This search looked for the biaxial strain in the (001) plane at which Ga2In4As3P3 (Cm) had a density of 4.91 g/cm³, within 0.01 g/cm³. All runs used PBE in CP2K. Only the settings -1.5, -1, -0.5 and 0 % were accessible to the calculations.

Starting at 0 %, the calculation returned 4.84 g/cm³. Because stretching a crystal usually lowers its density, a value that was too low pointed towards -0.5 %. The run at -0.5 % gave 4.87 g/cm³. A straight line through the last two runs reached the target at about -1.17 %. The nearest available setting was -1 %, which gave 4.91 g/cm³. That result was close enough to 4.91 g/cm³, so the search stopped after three runs.

The following table records every run, in the sequence in which it was done.

\begin{tabular}{lr}
\hline
strain (\%) & density (g/cm³) \\
\hline
0 & 4.84 \\
-0.5 & 4.87 \\
-1 & 4.91 \\
\hline
\end{tabular}